This search covers 14 crystals of space group P2_1/c, and the aim is a formation energy of -2.33 eV/atom within 0.07 eV/atom. Candidates are calculated one by one with PBE+U in VASP 6.6.1. Each candidate's volume per atom, known from earlier calculations, appears in the following table.

| candidate | volume per atom (Å³) |
|---|---|
| CoWO3F | 11.61 |
| Cs3CoO3 | 25.67 |
| Y2MgCrO6 | 11.29 |
| Sr2GdTaO6 | 14.71 |
| Ba2FeB2O6 | 14.63 |
| VSe2O6 | 15.91 |
| Na2FeCuF6 | 12.57 |
| Sm2NiPtO6 | 12.18 |
| LiVF6 | 13.85 |
| Mg3MnSi2O8 | 10.99 |
| K2Fe2Ag4O5 | 18.26 |
| Sm2NiRuO6 | 12.00 |
| MnHgF5 | 15.39 |
| Y2MnNiO6 | 11.15 |

Earlier results for crystals of space group P2_1/c show that those with a larger volume per atom mostly have a higher formation energy, and this guides the choice. The first candidate is Sr2GdTaO6, with a formation energy of -3.56 eV/atom. The value lies below the target, so the search turns to a larger volume per atom and takes K2Fe2Ag4O5, at 18.26 Å³. This gives -0.89 eV/atom. According to a straight line through the last two points, a volume per atom of about 16.35 Å³ should meet the target. The closest remaining choice, VSe2O6 at 15.91 Å³, gives -1.66 eV/atom. Since the result is above the target, the next candidate has a smaller volume per atom. The choice is MnHgF5 (15.39 Å³), which gives -2.29 eV/atom. With this result, the crystal sought has been found.